This search covers 11 crystals that contain aluminium. The target is a band gap of 3.59 eV, within 0.20 eV. SCAN calculations in VASP 6.6.1 are run for one candidate at a time. Structural relaxation was done separately, using PBE. Below, the candidates are listed with their known mean atomic mass.

```
candidate          structure  mean atomic mass (u)
AlCuAg2                 P3m1                    77
Sm2TiAlO6             P4/mmm                    47
ScAl3In2N6                Cm                    37
Al8CoCuRh2              Cmmm                    45
AlGaO3                   R-3                    29
Y2AlN3                 P-3m1                    41
ScAlN2O8                  C2                    19
AlFe3Mo3Ge                Pm                    69
NbAl3Cu3Mo                Pm                    58
LaAlO3      cubic perovskite                    43
AlInO3                   R32                    38
```

The choice of candidates follows a trend seen in earlier results for crystals that contain aluminium. In these, a higher mean atomic mass usually comes with a smaller band gap.

The calculation for ScAlN2O8 comes first. It yields 4.45 eV.

Too high, so we move to a higher mean atomic mass. The candidate is ScAl3In2N6, at 37 u. The calculation yields 2.03 eV.

A straight line through the last two results puts the target at a mean atomic mass of about 25 u. Of the crystals left, AlGaO3 comes nearest with 29 u, and it gives 4.40 eV.

After three runs, the screening stops without a suitable crystal. The wanted mean atomic mass should lie between 29 u and 37 u, given the results and the rule that guided the search. No candidate left to try falls inside this window. The nearest value came from AlGaO3, with 4.40 eV.